Searching among crystals of three elements for a given Debye temperature

Our search covers 13 crystals of three elements. The target is a Debye temperature of 641 K with a tolerance of 20 K. Each step is one calculation with SevenNet-l3i5+D3(BJ) in SevenNet 0.13.0.

For every candidate, the mean nearest-neighbour distance is already known from earlier calculations. Here they are.

| candidate | structure | mean nearest-neighbour distance (Å) |
|---|---|---|
| ZnSiO3 | Imm2 | 1.833 |
| ScInO3 | R3c | 2.085 |
| YSc4N5 | R-3m | 2.267 |
| Y3AlO6 | R3 | 2.039 |
| MgZn5O6 | R3 | 1.982 |
| AlInS3 | Cm | 2.371 |
| Zr4HfO10 | I4/mmm | 2.209 |
| AlIn2As3 | P3m1 | 2.552 |
| TaNbN2 | Imm2 | 2.205 |
| TiSiO4 | Cmmm | 1.826 |
| Na2PbO2 | P2_12_12_1 | 2.226 |
| Sc5Al3N8 | R-3m | 2.131 |
| La3YO6 | Pm | 2.348 |

For crystals of three elements, earlier results suggest a pattern. Where the mean nearest-neighbour distance is larger, the Debye temperature is mostly lower. We let this guide the search. We begin with AlInS3. Its Debye temperature comes out as 317 K. Too low. To bring the value up, we move to a smaller mean nearest-neighbour distance. The next candidate is ScInO3 with 2.085 Å, and it gives 495 K. Following the straight line through the last two results leads to a mean nearest-neighbour distance near 1.850 Å. The best match left is ZnSiO3, at 1.833 Å. Its value is 634 K. We are now within the tolerance, so this is the crystal the search was meant to find.